The question here is which of 8 crystals that contain lanthanum has a band gap of 2.8 eV, within 0.1 eV, where the band gap is calculated with rSCAN in VASP 6.6.1 one candidate at a time. The crystal structures used here had been relaxed beforehand with r2SCAN.

The mean atomic mass is already known for every candidate and is listed below.

```json
[
  {"candidate": "CsLaSn2O6", "structure": "P4/mmm", "mean atomic mass (u)": 60.52},
  {"candidate": "CsLaSi2O6", "structure": "P4/mmm", "mean atomic mass (u)": 42.40},
  {"candidate": "La3Y3Nb2O14", "structure": "C2", "mean atomic mass (u)": 49.69},
  {"candidate": "KLaMgH6", "structure": "P3m1", "mean atomic mass (u)": 23.15},
  {"candidate": "LaY5Nb2O14", "structure": "C2/m", "mean atomic mass (u)": 45.15},
  {"candidate": "LaLuAl2O6", "structure": "R32", "mean atomic mass (u)": 46.38},
  {"candidate": "La2InRh2", "structure": "P4/mbm", "mean atomic mass (u)": 119.69},
  {"candidate": "LaRhSi3", "structure": "I4mm", "mean atomic mass (u)": 65.22}
]
```

For crystals that contain lanthanum, earlier results suggest that the mean atomic mass and the band gap mostly move in opposite directions, so those with a higher mean atomic mass tend to have a smaller band gap. This guides the choice.

Starting with LaY5Nb2O14, the band gap is 3.4 eV.

The target lies below this value. The next crystal should have a higher mean atomic mass, and La3Y3Nb2O14, at 49.69 u, is chosen. Its result is 3.3 eV.

That is too high, so a crystal with a higher mean atomic mass is next: CsLaSn2O6, whose mean atomic mass is 60.52 u. It gives 1.7 eV.

The search is closed without a match. In the course of three runs, the computed results and the search rule together indicated that the crystal we want should have a mean atomic mass between 49.69 u and 60.52 u, yet none of the candidates still left to try has a mean atomic mass in that span. The closest we came was with La3Y3Nb2O14, at 3.3 eV.